Problem: from 14 crystals that contain aluminium, find a crystal with a minimum direct gap of 3.59 eV (tolerance 0.10 eV). The minimum direct gap is computed with HSE06@PBE in GPAW 26.7.0 for one candidate at a time. All calculations used structures previously relaxed with PBE. The following table gives the known mean atomic mass of every candidate.

```json
[
  {"candidate": "AlGa2InO6", "structure": "P-3m1", "mean atomic mass (u)": 38},
  {"candidate": "Al2AsP", "structure": "P-4m2", "mean atomic mass (u)": 40},
  {"candidate": "Al2S3", "structure": "P6_1", "mean atomic mass (u)": 30},
  {"candidate": "GaAlP2", "structure": "Cm", "mean atomic mass (u)": 40},
  {"candidate": "AlPO4", "structure": "P3_221", "mean atomic mass (u)": 20},
  {"candidate": "Al2In3BN6", "structure": "Cm", "mean atomic mass (u)": 41},
  {"candidate": "Al3GaAs2P2", "structure": "Pmm2", "mean atomic mass (u)": 45},
  {"candidate": "AlN", "structure": "WC type", "mean atomic mass (u)": 20},
  {"candidate": "AlBAs2", "structure": "R3m", "mean atomic mass (u)": 47},
  {"candidate": "AlGa3InAs5", "structure": "Cm", "mean atomic mass (u)": 73},
  {"candidate": "Al3AsP2", "structure": "Imm2", "mean atomic mass (u)": 36},
  {"candidate": "TaAlO4", "structure": "Cmmm", "mean atomic mass (u)": 45},
  {"candidate": "Al2GaAs3", "structure": "I-4m2", "mean atomic mass (u)": 58},
  {"candidate": "AlGa2N3", "structure": "Imm2", "mean atomic mass (u)": 35}
]
```

For crystals that contain aluminium, earlier results suggest that a higher mean atomic mass usually comes with a smaller minimum direct gap, so the choice follows that trend.

For AlPO4, chosen first, the result is 7.57 eV. This is too high, so a crystal with a higher mean atomic mass is taken next: Al2GaAs3, with 58 u. It gives 1.81 eV. The result is below the target. The next candidate should have a lower mean atomic mass, and Al3GaAs2P2 (mean atomic mass 45 u) gives 2.15 eV. The last value is too low. Choosing a lower mean atomic mass leads to Al3AsP2, with a mean atomic mass of 36 u, which gives 2.31 eV. Since the value falls short of the target, we turn to a crystal with a lower mean atomic mass, Al2S3 (30 u). Its result is 4.30 eV. A linear estimate places the target near a mean atomic mass of 32 u. The next candidate is AlGa2N3 (35 u), the closest of those remaining, with a result of 3.56 eV. Its result lies within the tolerance, so this is the crystal that was looked for.